The aim was to find the pressure at which the band gap of Ge2SiN4 (Cc) reached 3.652 eV, within 0.040 eV. Calculations with mBJ in VASP were used to answer this. The geometries had been relaxed with a different method, PBEsol, prior to these calculations. Runs were possible only at the following settings: 0, 4, 8 and 16 GPa.

A first calculation was made at 4 GPa. The result was 3.862 eV.
As the value exceeded the target and one run could not show the direction, a second run was made at 8 GPa. It returned 4.045 eV.
Following a straight line through the last two points, the target was expected at about -0.6 GPa. The next run, at 0 GPa, gave 3.668 eV.
The tolerance was met at this point, and the search ended.

All runs were recorded in the following table in the sequence in which they were made.

| pressure (GPa) | band gap (eV) |
|---|---|
| 4 | 3.862 |
| 8 | 4.045 |
| 0 | 3.668 |